**ZrTiSn2S8 (single layer): the band gap as a function of the biaxial strain in its plane**

This search looks for the biaxial strain in its plane at which the band gap of ZrTiSn2S8 (single layer) equals 0.182 eV, with a tolerance of 0.020 eV. The calculations are done with PBE in GPAW 26.7.0. No setting other than -3, 0, +1.5 and +3 % is available for a run.

Run one is made at +3 % and gives 0.352 eV. A value too high at the extreme setting leaves settings on one side only. Of these, 0 % comes next. Its result is 0.185 eV. This meets the tolerance. The search is complete.